Locating a wanted ionisation energy among single layers

This section searches 15 single layers for one whose ionisation energy is 7.78 eV, within 0.10 eV. Each candidate is calculated in turn with PBE in GPAW.

Earlier calculations give the following band gap for each of the candidates.

```
candidate   band gap (eV)
CdGeCl6               2.5
MnNiP2S6              0.2
AlBP2                 1.7
Sc2Te3                0.6
Pb3Br4Cl2             2.8
ZnSnBr6               2.0
BiPTe2Se              0.6
ZrTiPt2S8             0.6
GePbS2                1.4
MgSnI4Br2             1.3
Mg2SnBr6              3.0
BiCl3                 3.4
ZrSnSe2S2             0.0
Ge6TeS5               1.2
Hf2TiSe2S4            0.4
```

Since earlier results for single layers show a larger band gap mostly going with a higher ionisation energy, the band gap is used to guide the choice.

GePbS2 is calculated first. Its ionisation energy is 4.49 eV.

With the value too low, a candidate with a larger band gap follows. BiCl3, whose band gap is 3.4 eV, gives 7.78 eV.

This crystal is the one that was looked for, and the search ends after two runs.